For ScPd (CsCl type), we look for the share of Sc replaced by Li that gives a lattice parameter a of 2.9793 Å (within 0.0200 Å). Calculations with PET-OMAD-S in UPET will tell us. Runs are possible at 0, 25, 75 and 100 %, and at no other setting.

Run one, at 75 %, gives 3.0356 Å. Too high. We need a second point to see which way the value moves. At 100 % it is 2.9386 Å. Here we must stop. The results for 75 % and 100 % bracket the target of 2.9793 Å. Yet both miss the tolerance, and there is no setting between them. We report 100 % as the closest, with 2.9386 Å. Linear interpolation puts the target near 90 %.